Which of 12 crystals of three elements has an effective electron mass of 0.135 mₑ, within 0.020 mₑ? The effective electron mass is calculated with GLLB-SC in GPAW, one candidate at a time. A separate method, LDA, was used to relax the structures first. For each candidate, the minimum direct gap comes from earlier calculations. They are listed below.

| candidate | minimum direct gap (eV) |
|---|---|
| Si2N2O (Cmc2_1) | 8.182 |
| GaPO4 (P3_121) | 8.290 |
| MgZnSe2 (R3m) | 3.097 |
| Zn6TeSe5 (R3) | 2.315 |
| ZnHgS2 (P3m1) | 1.089 |
| BaCa2Sb2 (P-3m1) | 2.714 |
| HfSi7C8 (P3m1) | 2.371 |
| Zn3TeS2 (P3m1) | 0.998 |
| CdZnS2 (P-4m2) | 2.924 |
| TiPbO4 (Cmmm) | 2.615 |
| Zn4SeS3 (P3m1) | 3.106 |
| Si2SnO6 (C2) | 6.742 |

Past calculations on crystals of three elements point to a trend. A larger minimum direct gap mostly comes with a larger effective electron mass. This guides the choice of candidates.

The first candidate is MgZnSe2. Its effective electron mass comes out at 0.167 mₑ. The result is too high. The next pick is CdZnS2, with a smaller minimum direct gap of 2.924 eV. It returns 0.190 mₑ. The result for CdZnS2 moved away from the target, against the rule of thumb. So the minimum direct gap is not all that counts. The search goes on. To bring the value down toward the target, we move to a smaller minimum direct gap with TiPbO4, whose minimum direct gap is 2.615 eV. Its result is 0.353 mₑ. With TiPbO4, the value went the wrong way. The minimum direct gap clearly does not tell the whole story. We continue. A smaller minimum direct gap should bring the value down, so ZnHgS2 is chosen, with 1.089 eV. Its result is 0.123 mₑ. ZnHgS2 meets the target with 0.123 mₑ. That took four runs.